Objective: find the strain along [0001] under uniaxial stress at which the minimum direct gap of GeC (P6_3/mmc) reaches 0.93 eV, within 0.02 eV. Method: evGW0@r2SCAN calculations in VASP. The crystal structures were relaxed beforehand with a different method, r2SCAN+rVV10. Calculations can be carried out for -3.6, -2.4, -1.2 and 0 % only, and at no other setting.

The search starts at −2.4 %, which gives 0.83 eV.

The result is below the target. A second run at −1.2 % is needed to see which way to go, and it gives 0.93 eV.

The result meets the target of 0.93 eV within tolerance. The search ends after two runs.